Goal: find, among 11 films with (110) faces, a crystal whose surface energy is 0.473 J/m² within 0.060 J/m². Calculations use SevenNet-l3i5+D3(BJ) in SevenNet, one candidate at a time. Previous calculations give these mean nearest-neighbour distances for the candidates.

| candidate | crystal structure | film | mean nearest-neighbour distance (Å) |
|---|---|---|---|
| NbBiTe4(110) | Imma | 8.5 Å | 2.7758 |
| GaAs(110) | zinc blende | 10.1 Å | 2.4439 |
| NaF(110) | rock salt | 16.4 Å | 2.2847 |
| InCuSe2(110) | I-42d | 6.2 Å | 2.4146 |
| MgTe(110) | zinc blende | 20.7 Å | 2.7518 |
| AlAgS2(110) | I-42d | 8.0 Å | 2.2895 |
| CdTe(110) | zinc blende | 9.3 Å | 2.7882 |
| SrCl2(110) | fluorite | 17.1 Å | 2.9729 |
| MgO(110) | rock salt | 9.0 Å | 2.0464 |
| ZrPtSn(110) | half-Heusler | 11.3 Å | 2.7129 |
| RbBr(110) | rock salt | 7.4 Å | 3.4401 |

Within films with (110) faces, earlier results mostly pair a larger mean nearest-neighbour distance with a lower surface energy. The selection follows this.

1. A first calculation on NbBiTe4(110) returns 0.327 J/m².
2. Too low. Next is ZrPtSn(110), which has a smaller mean nearest-neighbour distance (2.7129 Å), giving 1.710 J/m².
3. The result lies above the target, so the search moves to a larger mean nearest-neighbour distance. MgTe(110), at 2.7518 Å, gives 0.448 J/m².

Close enough to 0.473 J/m². This crystal is the one, found after three runs.